Calculations with HSE06, run in the unnamed plane-wave code, are used here to find the biaxial strain in the (110) plane that brings the minimum direct gap of GeO2 (rutile) to 4.143 eV within 0.030 eV. The structures themselves come from an earlier relaxation with r2SCAN. Not every setting is open to calculation. Runs can be carried out at -2.25, -1.5, -0.75 and 0 % only.

A first calculation is made at 0 %. It returns 3.739 eV.

With the first run at a limit of the range and its value too low, the remaining candidates all lie on one side. Trying -0.75 % next gives 3.947 eV.

Going by a straight line through the last two runs, the target should be near -1.46 %. The nearest setting, -1.5 %, produces 4.155 eV.

That meets the target within the tolerance, so no further runs are needed.